We look for a formation energy of -0.32 eV/atom, within 0.05 eV/atom, among 10 crystals of space group Cmmm, calculating one candidate at a time with PBEsol in CP2K.

The table below lists the mean nearest-neighbour distance of every candidate, taken from earlier calculations.

| candidate | mean nearest-neighbour distance (Å) |
|---|---|
| NaLiTa2Se6 | 2.623 |
| ZrHfO4 | 2.077 |
| VW2MoSi8 | 2.582 |
| TiCO4 | 1.726 |
| MoSi | 2.521 |
| GeSnO4 | 1.952 |
| WSiGe | 2.640 |
| Ge3SnTe4 | 3.004 |
| Mg7ZnS8 | 2.583 |
| LiAlBr4 | 2.518 |

For crystals of space group Cmmm, earlier results suggest that the formation energy is mostly higher when the mean nearest-neighbour distance is larger. We let this guide the search.

Starting with GeSnO4, we get a formation energy of -1.54 eV/atom. That is too low, so the next crystal should have a larger mean nearest-neighbour distance: MoSi, with 2.521 Å. It gives -0.04 eV/atom. A linear estimate from the last two results points to a mean nearest-neighbour distance near 2.415 Å. The closest remaining candidate is LiAlBr4, at 2.518 Å, which gives -1.35 eV/atom. The search ends here without a match. From the results so far and the search rule, the crystal we want should have a mean nearest-neighbour distance between 2.518 Å and 2.521 Å, but none of the untried candidates falls in that range. The closest result was that of MoSi, at -0.04 eV/atom.